**Which biaxial strain in the (0001) plane gives TiTaAlC (P-3m1) the in-plane stress I want**

I wanted the biaxial strain in the (0001) plane at which TiTaAlC (P-3m1) has an in-plane stress of -6.15 GPa, to within 1.00 GPa. To find it, I ran PBEsol in VASP. Runs are possible at -3, -1.5, +1.5 and +3 % and at no other settings.

At +3 % the result is 10.23 GPa.

The result so far is too high. Since more stretching needs more tensile stress, I moved to -1.5 %, which gives -6.12 GPa. That is within the tolerance, so the search ends here.